Task: find the biaxial strain in the (001) plane at which the mean nearest-neighbour distance of In4Te2SeS (I-4m2) reaches 2.8427 Å, within 0.0020 Å. We answer this with PBEsol calculations in VASP. Pick the setting from this list: 0, +1.5, +3 and +4.5 %. Other values cannot be run.

We start at +1.5 %. The result is 2.8370 Å. This falls short of the target. One point is not enough to choose a direction. At +3 % we get 2.8215 Å. We went the wrong way. A run on the other side, at 0 %, gives 2.8428 Å. That meets the target of 2.8427 Å. No more runs are needed.